## The biaxial strain in the (0001) plane that gives ZrSiC2 (P3m1) a chosen volume per atom

Runs with PBE in ABINIT 10.8.3 determine the biaxial strain in the (0001) plane at which ZrSiC2 (P3m1) has a volume per atom of 12.787 Å³, within 0.030 Å³. Runs are possible at -4.5, -3, -1.5 and 0 % only.

A first run at 0 % returns 13.456 Å³.

The current value is too high. It is known that stretching a crystal usually gives it more volume. This points the search to -3 %, and the run there gives 13.017 Å³.

The last two runs, joined by a straight line, point to about -4.6 %. The search takes -4.5 %, the nearest available, and obtains 12.767 Å³.

This result is close enough to 12.787 Å³, and the search ends after three runs.